A target elastic constant C12 among crystals that contain yttrium

Which of these 14 crystals that contain yttrium has an elastic constant C12 of 52.44 GPa, within 4.00 GPa? We calculate the elastic constant C12 one candidate at a time with PET-OMAD-S in UPET. We already have the volume per atom for all candidates from earlier calculations. Here they are.

```
candidate,structure,volume per atom (Å³)
YTlTe2,R-3m,32.89
Y3PbC,Pm-3m,22.91
YSc2InN4,R-3m,12.26
YH2Cl,P6/mmm,16.29
YSe,rock salt,23.02
YPtAs,half-Heusler,21.26
Y2Se3,R-3c,27.94
Y3GaN4,P-4m2,16.00
YInN2,R-3m,13.36
YSc2In2N5,R3m,12.32
YSc2Al2N5,R3m,10.61
CaYCu3S4,P-43m,21.53
KYSe2,R-3m,28.09
YAgO2,P6_3/mmc,16.14
```

The choice follows a trend seen for crystals that contain yttrium. Earlier results show that a larger volume per atom mostly comes with a lower elastic constant C12. First up is YSc2In2N5, which gives 110.84 GPa. Too high. We move to a larger volume per atom and take YSe, with 23.02 Å³, which gives 14.75 GPa. A straight line through the last two results puts the target at a volume per atom of about 18.82 Å³. The nearest remaining candidate is YPtAs, at 21.26 Å³, and it gives 90.76 GPa. Drawing a line through the last two points, the target sits near a volume per atom of 22.15 Å³. CaYCu3S4 comes closest with 21.53 Å³ and gives 54.19 GPa. That matches the target 52.44 GPa within the tolerance, so this is the crystal we wanted.